BeO (wurtzite): the biaxial strain in the (0001) plane that gives a chosen band gap

The band gap of BeO (wurtzite) should reach 6.69 eV within 0.05 eV. The biaxial strain in the (0001) plane is varied to find the point. Method: PBEsol, program: Quantum ESPRESSO 7.5. The crystal structures were relaxed beforehand with PBE. The choice is limited to 0, +1.2, +2.4 and +3.6 %. Runs at other settings are not possible.

Run 1, at 0 %: 7.33 eV. Run one was at an extreme setting. The value was above the target. Only one direction is left to search. +2.4 % was tried next. Result: 6.84 eV. A straight line through the last two runs reaches the target at about +3.1 %. The nearest available setting is +3.6 %. It gives 6.60 eV. +2.4 % and +3.6 % are adjacent settings. Their results bracket the target of 6.69 eV. Neither lies within the tolerance. The nearer one is +3.6 %, giving 6.60 eV. The target would be reached at about +3.1 % on a straight line between them.